Matching a wanted ionisation energy within a set of films with (110) faces

Which of these 11 films with (110) faces has an ionisation energy of 4.928 eV, within 0.100 eV? To find out, we calculate the ionisation energy candidate by candidate, with PBEsol in the unnamed code. Before starting, it helps to recall the mean nearest-neighbour distance of the candidates, known from earlier calculations:

```
candidate	crystal structure	film	mean nearest-neighbour distance (Å)
AlGaInP3(110)	C222_1	15.9 Å	2.37
MgF2(110)	rutile	16.4 Å	1.97
TiPtGe(110)	half-Heusler	4.2 Å	2.45
HfO2(110)	Pca2_1	7.2 Å	2.01
Cs2PtBr6(110)	Fm-3m	11.3 Å	2.74
SiS2(110)	I-42d	13.6 Å	2.10
SnO2(110)	Pbcn	11.0 Å	2.02
CdSe(110)	rock salt	4.0 Å	2.59
CdTe(110)	zinc blende	9.2 Å	2.76
Ba4P2O(110)	Cmce	16.2 Å	2.78
Mg5Zn5Te6Se4(110)	–	11 Å, Se at the surface	2.54
```

To choose among the candidates, we use a trend seen in earlier results for films with (110) faces: those with a larger mean nearest-neighbour distance mostly show a lower ionisation energy.

The first candidate is Cs2PtBr6(110), and its ionisation energy comes out as 6.297 eV.

Since the value is too high, the next candidate should have a larger mean nearest-neighbour distance. We take Ba4P2O(110), with 2.78 Å, which gives 2.570 eV.

Since the value is too low, the next candidate should have a smaller mean nearest-neighbour distance. We take CdTe(110), with 2.76 Å, which gives 5.284 eV.

So the search ends without a match. Taking the results so far together with the rule that guided the search, the crystal we want should have a mean nearest-neighbour distance between 2.76 Å and 2.78 Å, yet none of the candidates we have not tried falls in that range. The closest we came was CdTe(110), at 5.284 eV.